## Selection of a crystal with a prescribed minimum direct gap from crystals of two elements

This record addresses the following question: which of 12 crystals of two elements has a minimum direct gap of 6.46 eV, within 0.20 eV? The minimum direct gap is calculated for one candidate at a time with PBEsol in ABINIT 10.8.3. The crystal structures were relaxed beforehand with PBE. Listed below is the mean atomic mass of each candidate, which is known beforehand.

| candidate | structure | mean atomic mass (u) |
|---|---|---|
| SiO2 | I4_1/amd | 20 |
| SiGe | zinc blende | 50 |
| SiO2 | C222_1 | 20 |
| MgSe | wurtzite | 52 |
| MgO | wurtzite | 20 |
| ZrS2 | I4_1/amd | 52 |
| SnO2 | P3_121 | 50 |
| ZrO2 | Pbcn | 41 |
| CO2 | P6_322 | 15 |
| MgS | wurtzite | 28 |
| SiGe | wurtzite | 50 |
| GeO2 | P3_221 | 35 |

Among crystals of two elements, a higher mean atomic mass has mostly gone with a smaller minimum direct gap in earlier results, and the search uses this as a guide.

For ZrS2, the first crystal calculated, the minimum direct gap is 0.78 eV. Since the result is below target, SiO2 (I4_1/amd) is chosen for its lower mean atomic mass of 20 u. It gives 6.41 eV. This crystal is the one that was sought, and the search ends here.